The aim is a density of 11.159 g/cm³ for TaNbN2 (P-6m2), with a tolerance of 0.010 g/cm³. The required strain along [11-20] under uniaxial stress is located by a series of PBE calculations in CP2K 2026.2. The settings considered here are restricted to 0, +1.5, +3 and +4.5 %.

The first run, at 0 %, yields 11.441 g/cm³. It is known that stretching a crystal usually lowers its density. With the current value too high, the calculation was therefore repeated at +3 %, which yielded 11.250 g/cm³.

From a straight line through the two most recent results, the target is expected at about +4.4 %. The run is made at +4.5 %, the nearest available setting, and gives 11.155 g/cm³. The result is therefore sufficiently close to the target of 11.159 g/cm³, and no further runs were needed.